Which pressure brings the density of WMoO6 (I4/mmm) to 5.51 g/cm³, within 0.01 g/cm³? Calculations with MACE-MPA-0 in MACE can answer this. Please keep in mind that only 0, 2.5, 5 and 7.5 GPa can be computed. Intermediate settings are not accessible.

At 0 GPa, the calculation gives 5.44 g/cm³. At this point the result is too low. It is known that pressure raises the density, so the search moves to 2.5 GPa. This gives 5.51 g/cm³. This meets the target within the tolerance. The search is complete after two runs.